**Density of crystals of space group P3m1 that contain tellurium: search for a set value**

Target: a density of 5.84 g/cm³ within 0.09 g/cm³. Candidates: 9 crystals of space group P3m1 that contain tellurium. Calculations: r2SCAN, VASP, one at a time. The mean atomic mass of each candidate is already known:

```
candidate,mean atomic mass (u)
Cd6TeSe3S2,92
HgPbTeS,142
Mg3Cd3Te5Se,94
Mg3Zn3Te5Se,82
Mg4Hg2TeSe5,85
Zn3Te2Se,88
K3NaTeSeO8,34
Zn3Cd3Te5Se,104
Hg3Te2Se,156
```

Among crystals of space group P3m1 that contain tellurium, a higher mean atomic mass has mostly gone with a higher density in earlier results. The choice of candidate follows this trend.

First candidate: Cd6TeSe3S2, with a density of 5.32 g/cm³. Below the target, so the choice moves to a higher mean atomic mass. Zn3Cd3Te5Se (104 u) gives 5.61 g/cm³. Since the last result is too low, the next candidate has a higher mean atomic mass: HgPbTeS, at 142 u, giving 6.74 g/cm³. After three runs, the search ends without a match. The results and the search rule place the required mean atomic mass between 104 u and 142 u, and none of the untried candidates falls in that range. The nearest value obtained is Zn3Cd3Te5Se's, 5.61 g/cm³.